### Screening of crystals that contain gallium for a target value of mean nearest-neighbour distance

Among 14 crystals that contain gallium, a crystal with a mean nearest-neighbour distance of 2.3387 Å ± 0.0200 Å is sought. Candidates are calculated one after another using VASP at the r2SCAN level. The mean atomic mass of each candidate is already known and is listed below.

```
candidate	mean atomic mass (u)
Ga3InSbN3 (Cm)	60.97
Ga3AsP2 (Imm2)	57.67
AlGa2SbAs2 (I-4m2)	73.01
AlGaCu2Se4 (P222_1)	67.46
Al2GaIn2N5 (I-4m2)	42.34
Ga4CdAs4S (R3m)	72.30
Sc2GaInS6 (P-6m2)	46.68
Sc2GaInSe6 (P-3m1)	74.83
Sc2GaInN4 (Pm)	41.31
Zn2GaAgSe4 (I-42m)	78.03
GaIn4P5 (Imm2)	68.39
Li2AlGaO4 (Pc)	21.82
V2MnGa2Ni3 (Pn-3m)	59.04
Zn2GaAgS4 (I-42m)	54.57
```

Among crystals that contain gallium, a higher mean atomic mass has mostly been found together with a larger mean nearest-neighbour distance in earlier results, and the search is guided accordingly.

Starting with Li2AlGaO4, a value of 1.8257 Å was obtained.

To bring the value up, the next pick had a higher mean atomic mass. It was Zn2GaAgS4, whose mean atomic mass was 54.57 u, and the result was 2.3274 Å.

This crystal reproduces 2.3387 Å within the tolerance and is therefore the one that was looked for.